This section describes a search among 16 crystals that contain zinc for one whose band gap equals 2.190 eV, within 0.090 eV. Each candidate is calculated individually with MS2 in VASP 6.6.1. All calculations were performed on structures that had been relaxed beforehand with PBE.

The mean atomic mass is already known for each candidate and is listed in the following table.

| candidate | structure | mean atomic mass (u) |
|---|---|---|
| MgZn5Cd2Te8 | P3m1 | 100 |
| Ba2ZnReO6 | Fm-3m | 62 |
| La2Ti3ZnO10 | I-4m2 | 40 |
| Zn3CdO4 | Cm | 47 |
| MnZn | CsCl type | 60 |
| Zn4PtTe4Se | P4mm | 105 |
| NbV2Zn | Ama2 | 65 |
| ZnIr3N | Pm-3m | 131 |
| Mg2Zn4SeS5 | P3m1 | 46 |
| ZnS | NiAs type | 49 |
| Zn4SeS3 | P-43m | 55 |
| TiZn | CsCl type | 57 |
| ZnTe | zinc blende | 96 |
| ZnPbSeS | Pmm2 | 96 |
| Zn2SeS | P-4m2 | 60 |
| Zn2SeS | P3m1 | 60 |

Earlier results for crystals that contain zinc show that those with a higher mean atomic mass mostly have a smaller band gap. This relation is used to guide the choice of candidates.

For La2Ti3ZnO10, the first crystal considered, the calculation gives 2.482 eV. Being above the target, this result points to a crystal with a higher mean atomic mass. Zn3CdO4, whose mean atomic mass is 47 u, gives 0.319 eV. From the last two results, a linear estimate indicates a mean atomic mass of approximately 41 u. The next candidate is therefore Mg2Zn4SeS5 (46 u), with the result 2.232 eV. This is the crystal that was sought, and the search concludes here.